The aim is to find the share of In replaced by Ga at which InAs (zinc blende) has a transverse speed of sound of 2.776 km/s, to within 0.040 km/s. Each trial setting is calculated with r2SCAN using GPAW. Runs are available at 0, 25, 50, 75 and 100 % and at no other settings.

We begin at 100 % and obtain 3.000 km/s. With the first run at a limit of the range and its value too high, the remaining choices all lie on one side. The run at 75 % yields 2.770 km/s.

This is within the tolerance, so the search is complete. An interpolation between the runs suggests that the value would be exactly 2.776 km/s at about 75.7 %.